We sought, among 13 crystals of space group P3m1 that contain phosphorus, a crystal with a longitudinal speed of sound of 9.22 km/s, within 0.20 km/s. The longitudinal speed of sound was calculated for one candidate at a time with PET-OMAD-S in UPET. The mean nearest-neighbour distance of each candidate, as known from earlier calculations, is listed in the table below.

<table>
<tr><th>candidate</th><th>mean nearest-neighbour distance (Å)</th></tr>
<tr><td>Ga3SbAsP</td><td>2.4327</td></tr>
<tr><td>Ga3P2N</td><td>2.1522</td></tr>
<tr><td>In3SbAsP</td><td>2.6251</td></tr>
<tr><td>GaInAsP3</td><td>2.4089</td></tr>
<tr><td>Al3P2N</td><td>2.1304</td></tr>
<tr><td>HfMoPC</td><td>2.3046</td></tr>
<tr><td>GaBP2</td><td>2.0720</td></tr>
<tr><td>Ga2SbP</td><td>2.4332</td></tr>
<tr><td>Ga3AsP2</td><td>2.3670</td></tr>
<tr><td>B3P2N</td><td>1.7677</td></tr>
<tr><td>Ga2In4Sb3P3</td><td>2.5589</td></tr>
<tr><td>InB2SbP2</td><td>2.1463</td></tr>
<tr><td>B3SbAsP</td><td>2.0416</td></tr>
</table>

Earlier results for crystals of space group P3m1 that contain phosphorus show that those with a larger mean nearest-neighbour distance mostly have a lower longitudinal speed of sound, and this trend was used to guide the choice of candidates. The calculation for Ga2SbP, the first candidate, gives 4.51 km/s. Being below the target, this result points to a smaller mean nearest-neighbour distance. B3P2N, with 1.7677 Å, was therefore calculated next and gives 11.23 km/s. A straight line through the last two results puts the target at a mean nearest-neighbour distance of about 1.9668 Å. Of the remaining candidates, B3SbAsP comes closest (2.0416 Å), and it gives 7.16 km/s. Although the rule guiding the search, combined with the results of three runs, indicates that the desired crystal should have a mean nearest-neighbour distance of between 1.7677 Å and 2.0416 Å, none of the candidates still to be tried lies in that range, and the search therefore ends here. The value closest to the target of 9.22 km/s was 11.23 km/s, for B3P2N.